**Search among crystals that contain magnesium by formation energy**

Which of 11 crystals that contain magnesium has a formation energy of −1.202 eV/atom, within 0.080 eV/atom? The formation energy is calculated for one candidate at a time with rSCAN in GPAW.

Listed below is the mean nearest-neighbour distance for each candidate, as found in earlier calculations.

```
candidate          mean nearest-neighbour distance (Å)
Ba2MgTeO6 (Fm-3m)                                 2.14
LaMg3 (Fm-3m)                                     3.25
MgHgS2 (P3m1)                                     2.49
CaMg3 (Fm-3m)                                     3.24
LiMg2Ge (F-43m)                                   2.90
MgCdS2 (P3m1)                                     2.47
LaMg (CsCl type)                                  3.45
Mg3P2 (Pn-3m)                                     2.59
MgZnSe2 (P3m1)                                    2.49
MgZn2O3 (P3m1)                                    1.97
Mg2CuGe (F-43m)                                   2.81
```

For crystals that contain magnesium, earlier results point to a trend: a larger mean nearest-neighbour distance mostly comes with a higher formation energy. The choice of candidates follows it.

The first candidate is Mg2CuGe, with a formation energy of 0.121 eV/atom. The next candidate, Ba2MgTeO6, has a smaller mean nearest-neighbour distance (2.14 Å), as the last result was too high. It gives −2.541 eV/atom. The last two results, joined by a straight line, point to a mean nearest-neighbour distance of about 2.48 Å. Taking MgCdS2 (2.47 Å), the closest remaining, gives −1.245 eV/atom. The target of −1.202 eV/atom is met within the tolerance by this crystal, and no further candidates are needed.